The target was a longitudinal speed of sound of 5.92 km/s for MgSe (wurtzite), with a tolerance of 0.09 km/s, and the setting to find was the share of Se replaced by S. All runs used PBEsol in VASP 6.6.1. The calculations could only be run at 0, 33.3, 50, 83.3 and 100 %.

At 33.3 %, the first result was 4.96 km/s. The result fell short of the target, and I did not yet know which way to go, so I ran 83.3 % next to find out. It gave 5.86 km/s. The result was within the tolerance, which ended the search after two runs.